# Searching among crystals that contain zirconium for a prescribed formation energy

Which of 11 crystals that contain zirconium has a formation energy of -1.81 eV/atom, within 0.08 eV/atom, is examined here with PBEsol in Quantum ESPRESSO, the formation energy being calculated for one candidate at a time. The following table lists the candidates together with their mean nearest-neighbour distance, taken from earlier calculations.

| candidate | mean nearest-neighbour distance (Å) |
|---|---|
| ZrTi2NbN4 (P2/m) | 2.14 |
| BaCaZr2O6 (Imm2) | 2.17 |
| ZrO2 (P4_2/mnm) | 2.10 |
| Zr2CN (P-3m1) | 2.29 |
| BaSrZr2O6 (R3m) | 2.20 |
| ZrHfCN (P4/mmm) | 2.29 |
| Zr4NbN5 (R-3m) | 2.25 |
| BaZr3O6 (R32) | 2.11 |
| Zr3Ta5C8 (R-3m) | 2.24 |
| ZrHfS4 (Cmmm) | 2.50 |
| SrZrAl2O6 (R32) | 1.96 |

For crystals that contain zirconium, it is known from earlier results that the formation energy is mostly higher where the mean nearest-neighbour distance is larger. This relation served as a guide in the search. A value of -3.11 eV/atom is found for the first candidate, SrZrAl2O6. The value is too low, and ZrTi2NbN4, having a larger mean nearest-neighbour distance of 2.14 Å, is therefore examined. It gives -1.75 eV/atom. The target of -1.81 eV/atom is reached within the tolerance, and the search was completed after two runs with this crystal.